Among 10 crystals that contain lead, one with an effective electron mass of 0.14 mₑ (tolerance 0.03 mₑ) is sought. The effective electron mass is calculated candidate by candidate using PBEsol in VASP. The candidates and their band gap, taken from earlier calculations, are shown below.

| candidate | band gap (eV) |
|---|---|
| Nb2SnPb3O9 (Cm) | 1.16 |
| LaTaPb2O6 (Fm-3m) | 1.56 |
| Cs3Sn2PbBr9 (P-3m1) | 0.58 |
| ZrSnPb2S6 (Cm) | 0.96 |
| CaPb3F8 (Pm-3m) | 4.43 |
| BaPb3F8 (Pm-3m) | 4.46 |
| SrMgMoPbO6 (I-4) | 2.07 |
| CaHfSnPbO6 (Pmm2) | 3.30 |
| Cs2PbO3 (Cmcm) | 1.58 |
| Cs2Pb2Br3Cl3 (Pmm2) | 1.69 |

The choice is guided by earlier results for crystals that contain lead: in these, the effective electron mass is mostly larger where the band gap is larger.

1. SrMgMoPbO6 is tried first and gives 1.12 mₑ.
2. This is too high, so a crystal with a smaller band gap is tried next: Cs3Sn2PbBr9, whose band gap is 0.58 eV. It gives 0.12 mₑ.

This is the crystal that matches 0.14 mₑ, so the search finishes here.